Sought is a crystal among 9 crystals with the half-Heusler structure that contain phosphorus whose transverse speed of sound is 3.075 km/s (within 0.050 km/s). Candidates are calculated one after the other with PBEsol, using Quantum ESPRESSO. From earlier calculations, the following values of mean nearest-neighbour distance are available for the candidates:

| candidate | mean nearest-neighbour distance (Å) |
|---|---|
| NbRuP | 2.506 |
| LiZnP | 2.453 |
| ZrCoP | 2.442 |
| LiHgP | 2.624 |
| TaRuP | 2.508 |
| ScPdP | 2.565 |
| ScNiP | 2.430 |
| NaSrP | 3.021 |
| LiMgP | 2.585 |

For crystals with the half-Heusler structure that contain phosphorus, earlier results indicate that the transverse speed of sound is mostly lower when the mean nearest-neighbour distance is larger. This trend was applied when selecting candidates.

For LiZnP, the first candidate, a transverse speed of sound of 3.837 km/s is calculated.

The result is above the target. LiHgP, whose mean nearest-neighbour distance is larger (2.624 Å), is calculated next, and 2.222 km/s is obtained.

The linear estimate from the last two results is a mean nearest-neighbour distance of about 2.534 Å. The remaining candidate nearest to that is TaRuP, at 2.508 Å, and it gave 2.588 km/s.

The result is below the target. NbRuP, whose mean nearest-neighbour distance is smaller (2.506 Å), is calculated next, and 3.098 km/s is obtained.

Since the result lies within the tolerance of the target, the search among the crystals is ended here, after four runs.